The question is which of 9 films with (11-20) faces has an ionisation energy of 4.70 eV, to within 0.05 eV. To answer it, we calculate the ionisation energy candidate by candidate, using SCAN in VASP. Keep in mind that the structures were first relaxed with PBEsol, and only then were the values calculated with another method. From earlier calculations we already know the band gap of each candidate. Here they are:

| candidate | crystal structure | film | band gap (eV) |
|---|---|---|---|
| Mg2AsI(11-20) | P3m1 | 8.2 Å | 1.7 |
| Ga5In3Sb2N10(11-20) | – | 8 Å, Sb at the surface | 1.6 |
| GeSn2Te2Se(11-20) | P3m1 | 4.3 Å | 0.9 |
| GeTe(11-20) | R3m | 8.3 Å | 0.6 |
| GaAlN2(11-20) | P3m1 | 9.4 Å | 2.7 |
| BeO(11-20) | wurtzite | 13.5 Å | 6.8 |
| CdHgSeS(11-20) | R3m | 8.5 Å | 1.3 |
| MgZn2Te3(11-20) | P3m1 | 8.7 Å | 2.4 |
| AlIn2Sb3(11-20) | P3m1 | 9.1 Å | 0.9 |

Earlier results for films with (11-20) faces show that those with a larger band gap mostly have a higher ionisation energy. We use this to guide our choice. First we calculate MgZn2Te3(11-20) and get an ionisation energy of 5.62 eV. We are above the target, which points to a smaller band gap. The next candidate is GeTe(11-20), with a band gap of 0.6 eV, and it gives 4.71 eV. This crystal matches the target of 4.70 eV, so we are done after two runs.